The volume per atom of Zn5TeSe4 (I-4m2) is to be brought to 24.33 Å³, within 0.06 Å³, by choosing the biaxial strain in the (100) plane. Each run is a PBE+D3(BJ) calculation in CP2K. The available settings are -2, -1, 0, +1 and +2 %. Runs cannot be performed anywhere else.

We start at 0 % and obtain 23.98 Å³. The value so far is too low. Since stretching a crystal usually gives it more volume, the next setting to try is +2 %, which gives 24.61 Å³.

A straight line through the last two runs reaches the target at about +1.1 %. The nearest available setting is +1 %, which gives 24.29 Å³. The result agrees with the target of 24.33 Å³ within the tolerance, so no further runs are needed.

The table below lists every run described above, in the order in which it was carried out.

```
strain (%)  volume per atom (Å³)
0                          23.98
2                          24.61
1                          24.29
```